Calculations with PBEsol in the unnamed code were used to find the share of Te replaced by Se at which AlAgTe2 (I-42d) has a lattice parameter a of 6.1201 Å, within 0.0200 Å. Runs can be performed at 0, 50, 75 and 100 %, and at no other setting.

A first calculation at 0 % yielded 6.2823 Å. Starting at the limit of the range, the first run gave too high a value. The remaining settings all lie on one side of it. Of these, 75 % comes next. Its run gives 6.0047 Å. From the last two runs, a linear estimate puts the target at about 44 %. The run at the nearest setting, 50 %, yielded 6.1100 Å. This meets the tolerance. In total, the search required three runs.